Screening crystals of space group I4_1/amd by density

This search uses PBE in VASP 6.6.1 to calculate the density of 11 crystals of space group I4_1/amd, one at a time, until one comes to 4.558 g/cm³ within 0.200 g/cm³. Each candidate's mean atomic mass is already available. Here they are.

```
candidate  mean atomic mass (u)
LiAlO2                     16.5
ZrSnO4                     45.7
Cu4O3                      43.2
W2P                       132.9
GaAuTe2                   130.5
SiGeO4                     27.5
MnZnO2                     38.1
LiGaO2                     27.2
MgFe2O4                    28.6
Mo2N                       68.6
LuVO4                      48.3
```

Among crystals of space group I4_1/amd, a higher mean atomic mass has mostly gone with a higher density in earlier results. That is used here to pick candidates.

First up is MnZnO2, which gives 5.886 g/cm³. The result is above the target. Moving to a lower mean atomic mass, we try LiAlO2 (16.5 u), which gives 3.404 g/cm³. Joining the last two results with a straight line suggests a mean atomic mass near 26.5 u. Among those left, LiGaO2 is nearest with 27.2 u. It comes out at 4.969 g/cm³. Result: no crystal found. The expected mean atomic mass is somewhere between 16.5 u and 27.2 u, going by the data so far and the rule used to pick candidates. No untried candidate lies in that interval. For reference, the closest value came from LiGaO2: 4.969 g/cm³.